# A prescribed volume per atom for MgAg2GeSe4 (I-4) and the strain along [100] under uniaxial stress required to reach it

It is asked at which strain along [100] under uniaxial stress the volume per atom of MgAg2GeSe4 (I-4) reaches 26.031 Å³, within 0.006 Å³. The question is answered by calculations with HSE06 in the unnamed plane-wave code. The settings open to calculation are restricted to -0.8, 0, +0.8 and +1.6 %.

At 0 %, the first run yields 26.070 Å³.

The value obtained so far is too high. Since stretching a crystal usually gives it more volume, the next run is made at -0.8 %, which gives 26.031 Å³. With this result the target of 26.031 Å³ is reached within the tolerance, and the search is ended.